This part asks at which strain along [1-100] under uniaxial stress the volume per atom of TaNbCo4 (R-3m) comes to 12.54 Å³, with a tolerance of 0.01 Å³. To answer this, calculations were run with PET-OMat-S in UPET. No settings other than -3, -2, -1 and 0 % can be used in the calculations.

The value at 0 %, the first setting tried, is 12.63 Å³. The current result is too high. From physics it is known that stretching a crystal usually gives it more volume. Following this, the next run used -2 % and gave 12.52 Å³. The target lies between the results at -2 % and 0 %, so the next run is at -1 %, between the two. It gives 12.57 Å³. The search ends without a match. The results for -2 % and -1 % bracket the target of 12.54 Å³, but both are outside the tolerance, and there is no setting between them. The nearest result is 12.52 Å³, from -2 %. Drawing a straight line between the two results gives an estimate of about -1.6 % for the target.